# Locating a chosen band gap within crystals that contain indium

Which of 10 crystals that contain indium has a band gap of 2.15 eV, within 0.07 eV? To answer this, I calculated the band gap of one candidate after another with r2SCAN in the unnamed plane-wave code. Each candidate's formation energy was already available from earlier calculations. I list them here.

```
candidate   structure  formation energy (eV/atom)
InBP2            R-3m                      0.4766
Sc2GaIn2N5        R3m                     -0.8373
LiIn2CuTe4        I-4                     -0.5702
In2HgTe4         Ama2                     -0.3954
LaInO          P4/nmm                     -2.2843
In4Ni          I4/mmm                     -0.0029
In5SbAsP3         R3m                     -0.3148
AlIn3P4         P-43m                     -0.4612
Al2Ga3InN6       P3m1                     -0.8239
Ga2InAuSb4       Pmm2                     -0.1037
```

Among crystals that contain indium, a higher formation energy has mostly gone with a smaller band gap in earlier results, and I chose candidates accordingly.

The band gap of InBP2, the first candidate, is 0.00 eV. Because this is too low, I picked Sc2GaIn2N5 next, with a lower formation energy (-0.8373 eV/atom). The calculation yields 2.16 eV. The search therefore ends here, with this crystal as the one sought.